### Searching over biaxial strain in the (100) plane for a target band gap in GaCuW2O8 (P2)

For GaCuW2O8 (P2) I wanted the biaxial strain in the (100) plane at which the band gap reaches 0.569 eV, within 0.004 eV. I searched for it with PBEsol calculations in Quantum ESPRESSO. The available settings are -1.5, -0.75, 0, +0.75 and +1.5 %. No runs are possible between or beyond these values.

The first run, at 0 %, gave 0.592 eV. The result lies above the target, but one run says nothing about the direction, so I added a run at -0.75 %. That gave 0.609 eV. Drawing a straight line through the last two results, I expected the target near +1.01 %. The closest setting I could use was +0.75 %, which gave 0.566 eV. Since this lies within the tolerance, no further runs were needed. The search took three runs in total.